At which pressure does the volume per atom of MgZnNi (Imma) reach 13.43 Å³, within 0.07 Å³? Calculations with PET-OMat-S in UPET 0.3.1 answer this. Runs are available only at 0, 3, 6, 9 and 12 GPa.

The first run, at 0 GPa, gives 14.61 Å³. So far the value was too high. The next setting, 3 GPa, lies on the side indicated by the fact that pressure lowers the volume per atom. Its result was 14.16 Å³.

By a straight line through the two latest values, the target lies at about 7.9 GPa. At 9 GPa, the nearest setting, the result is 13.47 Å³. This meets the target of 13.43 Å³ within the tolerance, and the search stops after three runs.